The question considered here is at which strain along [111] under uniaxial stress the volume per atom of GaCo (CsCl type) reaches 11.545 Å³, to within 0.009 Å³. It is answered by calculations with r2SCAN in GPAW 26.7.0. Calculations can be performed only at the following settings: -1.6, -0.8, 0, +0.8 and +1.6 %.

A first calculation at 0 % yields 11.596 Å³. The value obtained so far is too high. Since stretching a crystal usually gives it more volume, the next run is made at −0.8 %, which gives 11.550 Å³. This value lies within the tolerance, so no further runs are needed.